**The strain along [1-100] under uniaxial stress at which BN (P-6m2) reaches the target band gap**

For BN (P-6m2), the band gap is to be brought to 6.59 eV, within 0.01 eV, by varying the strain along [1-100] under uniaxial stress. Calculations with DD-r2SCANH in VASP supply the values. The structures used here are those obtained by relaxation with r2SCAN+rVV10. No setting other than 0, +1, +2 and +3 % is available for a run.

Starting at 0 %, the calculation returns 6.66 eV.

A value too high at the extreme setting leaves settings on one side only. Of these, +1 % comes next. Its result is 6.59 eV. This meets the tolerance. The search is complete.